Target: an electron affinity of 3.768 eV, within 0.100 eV, among 13 films with (110) faces. Each candidate is calculated separately with r2SCAN+D4 in the unnamed code.

From earlier calculations, the band gap of each candidate is already known:

| candidate | crystal structure | film | band gap (eV) |
|---|---|---|---|
| CsCl(110) | – | 14 Å, Cl at the surface | 5.2 |
| MgF2(110) | rutile | 13.1 Å | 7.0 |
| Ag2O3(110) | Fdd2 | 16.2 Å | 0.3 |
| MgZnO2(110) | P4/mmm | 17.0 Å | 2.0 |
| ZnCdO2(110) | P4/mmm | 9.0 Å | 0.3 |
| MgO(110) | rock salt | 7.5 Å | 2.5 |
| GaSb(110) | zinc blende | 8.8 Å | 0.8 |
| ZnTe(110) | zinc blende | 10.9 Å | 2.2 |
| AgGaS2(110) | I-42d | 6.1 Å | 2.4 |
| CdTe(110) | zinc blende | 14.0 Å | 1.7 |
| Cd2SeS(110) | I-42d | 8.4 Å | 1.9 |
| BeTe(110) | zinc blende | 17.8 Å | 2.0 |
| Cs5I2Cl3(110) | – | 14 Å, I at the surface | 3.8 |

Earlier results for films with (110) faces show that those with a larger band gap mostly have a smaller electron affinity. That guides which candidate to try.

Starting with MgF2(110), the calculated electron affinity is 2.408 eV.

Too low. Going to a smaller band gap, I picked CsCl(110) (5.2 eV), which gives 0.484 eV.

With CsCl(110), the result moved off target despite its band gap. The search goes on. We need a higher value, so we choose GaSb(110), with a smaller band gap of 0.8 eV. Its result is 3.962 eV.

That's too high, so next is a crystal with a larger band gap: CdTe(110), at 1.7 eV. It gives 3.853 eV.

This result fits, so this crystal is the answer and the search ends.